At what strain along [1-100] under uniaxial stress does the Fermi velocity of HfTaC2 (R-3m) reach 7.338 ×10⁵ m/s, to within 0.005 ×10⁵ m/s? We answer this with calculations using PBE in GPAW. Calculations can only be run at the following settings: 0, +0.8, +1.6 and +2.4 %.

The first calculation is made at +0.8 % and gives 7.375 ×10⁵ m/s. Since the value is too high and one run cannot indicate the direction, we try +2.4 % next. This gives 7.303 ×10⁵ m/s. A linear estimate from the last two runs puts the target at about +1.62 %. The nearest setting we can use is +1.6 %, giving 7.338 ×10⁵ m/s. As this falls within the tolerance, we stop the search, having made three runs in total.